For La2Zr2O7 (Fd-3m), the share of Zr replaced by Hf is sought at which the maximum zone-centre vibration frequency equals 754.8 cm⁻¹ within a tolerance of 0.5 cm⁻¹. The calculations use r2SCAN in the unnamed code. At settings other than 0, 25, 50, 75 and 100 %, no runs could be done.

The first run, at 50 %, gives 753.1 cm⁻¹. As the value is too low and its dependence on the setting is not yet known, a second calculation is performed at 0 %. It yields 736.9 cm⁻¹. The last step went in the wrong direction. The next run is therefore at 100 %, on the other side, and gives 755.9 cm⁻¹.

The target lies between the results at 50 % and 100 %. The next run is therefore at 75 %, between the two, and gives 754.6 cm⁻¹. The deviation from the target is now within the tolerance, and the search is concluded. Interpolation between the runs places a value of exactly 754.8 cm⁻¹ at about 78.8 %.